## Selecting a crystal from crystals that contain gallium by its bulk modulus

Using SevenNet-0 in SevenNet, I calculate the bulk modulus of 11 crystals that contain gallium one at a time until one reaches 140.4 GPa within 4.0 GPa.

The table gives the mean nearest-neighbour distance of each candidate, taken from earlier calculations.

\begin{tabular}{lr}
\hline
candidate & mean nearest-neighbour distance (Å) \\
\hline
Ga6P5N (C222) & 2.2578 \\
GaInAg2Se4 (P222\_1) & 2.5607 \\
Li3AlGa2S6 (C2/m) & 2.4871 \\
AlGaSbP (Pm) & 2.4684 \\
AlGaIn2Se6 (Cm) & 2.5534 \\
AlGa2InSb4 (Cm) & 2.7213 \\
Ga3InSb4 (Pm-3m) & 2.9502 \\
GaAuSn2O6 (R3) & 2.0760 \\
AlGaInSb3 (P3m1) & 2.7236 \\
MgScGaO4 (R3m) & 1.9909 \\
GaIn2As2N (Imm2) & 2.2799 \\
\hline
\end{tabular}

The choice follows what earlier results show for crystals that contain gallium, namely that the bulk modulus tends to fall as the mean nearest-neighbour distance rises. First I calculate Ga6P5N and get 71.6 GPa. That is too low, so I take a crystal with a smaller mean nearest-neighbour distance next: MgScGaO4, whose mean nearest-neighbour distance is 1.9909 Å. It gives 149.0 GPa. A straight line through the last two results puts the target at a mean nearest-neighbour distance of about 2.0206 Å. Of the candidates left, GaAuSn2O6 comes nearest, with 2.0760 Å, and it gives 133.1 GPa. No untried candidate has a mean nearest-neighbour distance in the window from 1.9909 Å to 2.0760 Å, which is where the results and the search rule point. I therefore end the search after three runs. The nearest value came from GaAuSn2O6: 133.1 GPa.